# Tuning the minimum direct gap of WS2 (single layer) through the strain along the line at right angles to a shortest lattice vector under uniaxial stress

The minimum direct gap of WS2 (single layer) is to be brought to 2.393 eV, within 0.010 eV, by choice of the strain along the line at right angles to a shortest lattice vector under uniaxial stress. Runs at several settings are calculated with GLLB-SC in GPAW. The crystal structures had been relaxed with PBE before these calculations. Runs can be performed at the following settings only: 0, +0.8, +1.6 and +3.2 %.

The first run is made at +0.8 %, and 2.370 eV is obtained. The value is too low. Since the direction is not yet known, +3.2 % is tried next, and 2.158 eV is obtained. The direction was wrong, so the other side is tried at 0 %. This yields 2.423 eV. The target of 2.393 eV could not be met within the tolerance. It lies between the results for 0 % and +0.8 %, two neighbouring settings, of which +0.8 % comes closer with 2.370 eV. Interpolating linearly between the two results, 2.393 eV is reached at about +0.45 %.